Target: a work function of 4.572 eV for MoN (P6_3/mmc), within 0.010 eV. Setting: thickness of a film with (10-10) faces. Method: PBEsol in VASP. Calculations are available only at 4.9, 7.4, 9.8 and 12.3 Å.

The first run, at 9.8 Å, gives 4.844 eV.
This is too high. One run does not show which way to go. A second run at 7.4 Å gives 4.808 eV.
The last step went the right way but not far enough. The next run, at 4.9 Å, gives 4.573 eV.
The target is reached within the tolerance. In total, three runs were made.